Calculations with PBEsol, run in GPAW, are used to find the pressure that gives Cs3I2Br (C2/m) a lattice parameter b of 6.0796 Å within 0.0200 Å. Runs may be made at 0, 1.5, 3 and 6 GPa. No other settings are possible.

The first run, at 0 GPa, gives 6.2609 Å.

It is known that pressure usually shortens the lattice parameters. With the current value too high, this points to 3 GPa as the next setting, which gives 5.9578 Å.

A linear estimate through the two latest runs gives about 1.8 GPa. The run at the nearest setting, 1.5 GPa, yields 6.0818 Å.

The result lies within the tolerance of the target value, so the search is complete after three runs.